Calculations with r2SCAN in the unnamed code are made one candidate at a time, to find which of 14 crystals that contain lutetium has a volume per atom of 19.15 Å³, within 0.40 Å³. For every candidate, the mean atomic mass is known in advance, as follows.

```
candidate           mean atomic mass (u)
Lu2CuO4 (I4/mmm)                   68.21
LuPO4 (I4_1/amd)                   44.99
LuPd2Sn (Heusler)                 126.63
Lu3NbO7 (Cmcm)                     66.35
LiLuRhSb (F-43m)                  101.64
Lu4Se3S (Pm-3m)                   121.11
Lu2ScAlO6 (C2/m)                   51.79
LuBO3 (R-3c)                       46.76
LuIn3C3 (P6_3/mmc)                 79.35
Lu4SeS3 (Pm-3m)                   109.38
KLuTe2 (R-3m)                     117.32
Lu2SeS (P4/mmm)                   115.24
LuScB2O6 (R-3)                     33.75
LuSe (rock salt)                  126.97
```

For crystals that contain lutetium, earlier calculations suggest that the volume per atom is mostly larger when the mean atomic mass is higher. The choice of candidates follows that trend.

The first candidate is Lu3NbO7, and its volume per atom comes out as 12.48 Å³.

Below the target, then. Next in line is LiLuRhSb, chosen for its higher mean atomic mass of 101.64 u, and it gives 17.41 Å³.

A linear estimate aims at a mean atomic mass of about 114.10 u, and Lu2SeS, at 115.24 u, is the nearest candidate remaining. It gives 20.67 Å³.

Going by a straight line through the last two results, the target should sit at a mean atomic mass of about 108.90 u. Next comes Lu4SeS3 (109.38 u), giving 19.97 Å³.

After four runs, the search ends without a match. Judging by the results so far and the rule that steered the search, the crystal being sought should have a mean atomic mass between 101.64 u and 109.38 u, yet none of the untried candidates falls in that range. The nearest result came from Lu4SeS3, at 19.97 Å³.